The 9 crystals that contain tantalum considered here are calculated one at a time with PBE+D3(BJ) in VASP, until one gives a minimum direct gap of 0.8 eV within 0.1 eV.

Earlier calculations give the mean nearest-neighbour distance of every candidate, as set out in the following table.

| candidate | structure | mean nearest-neighbour distance (Å) |
|---|---|---|
| TaF5 | I4/m | 1.912 |
| TaNbMo2O11 | R3m | 1.812 |
| TaReS4 | Pm | 2.401 |
| KYScTaO6 | P4mm | 2.118 |
| LuTaCl8 | P2 | 2.373 |
| TaReMo2S8 | Imm2 | 2.400 |
| Ta2O5 | Cmcm | 1.902 |
| YTaCl8 | P2 | 2.388 |
| TaGaAs2Br2 | Pm | 2.592 |

In earlier results for crystals that contain tantalum, those with a larger mean nearest-neighbour distance have mostly shown a smaller minimum direct gap. The search makes use of this. Starting with TaReMo2S8, one obtains 1.5 eV. With the result above the target, TaGaAs2Br2 follows, having a mean nearest-neighbour distance of 2.592 Å, which is larger. Its result is 0.8 eV. That result is within the tolerance, and this crystal is therefore the one sought.